This memo tracks a search: for SiO2 (rutile), what biaxial strain in the (001) plane brings the density to 4.178 g/cm³ within 0.007 g/cm³? Each run uses PBEsol in Quantum ESPRESSO. We can run the calculations at 0, +0.8, +1.6 and +2.4 % and at no other settings.

Our first run is at +1.6 %. It comes out at 4.129 g/cm³. So far the result is too low. We know that stretching a crystal usually lowers its density, so that points to 0 % as the next setting. It gives 4.229 g/cm³. A linear estimate from the last two points puts the target near +0.82 %, so we run the closest setting, +0.8 %, and get 4.179 g/cm³. The search ends here, since this is within the tolerance. Total: three runs.